To find which of 12 crystals of three elements has a quasiparticle mass enhancement of 1.46 within 0.04, I calculated the quasiparticle mass enhancement for one candidate at a time with PBEsol+DMFT in w2dynamics. The crystal structures were relaxed beforehand with r2SCAN, not with the method used for these values. The DMFT results are for the paramagnetic state at 600 K.

Here are the maximum lasting d-shell moments of the candidates, taken from calculations done before:

| candidate | structure | max. lasting moment of a d shell (μB) |
|---|---|---|
| NbCo2Pt | Heusler | 0.72 |
| Al2CoNi | Heusler | 0.34 |
| HfAlCo2 | P4/mmm | 0.30 |
| TiAl10W | P312 | 0.41 |
| VGaNi2 | Heusler | 0.43 |
| BaNi2As2 | I4/mmm | 0.07 |
| VCo2Si2 | I4/mmm | 0.74 |
| Ti6InSn | Pm-3 | 0.32 |
| Ti5SeS3 | Cm | 0.23 |
| TiTa3C4 | Pm-3m | 0.05 |
| HfRu2Si2 | I4/mmm | 0.00 |
| Co2NiPt5 | I4/mmm | 1.65 |

What helps in picking candidates is that, for crystals of three elements, earlier results mostly pair a larger maximum lasting d-shell moment with a larger quasiparticle mass enhancement.

First up is TiAl10W, with a quasiparticle mass enhancement of 1.18.

We are below the target, so I chose NbCo2Pt, which has a larger maximum lasting d-shell moment (0.72 μB). The calculation gives 2.17.

Fitting a straight line to the last two results gives a maximum lasting d-shell moment of about 0.50 μB. The remaining candidate closest to that is VGaNi2 (0.43 μB), and it comes out at 1.45.

So this crystal is the one, found after three runs.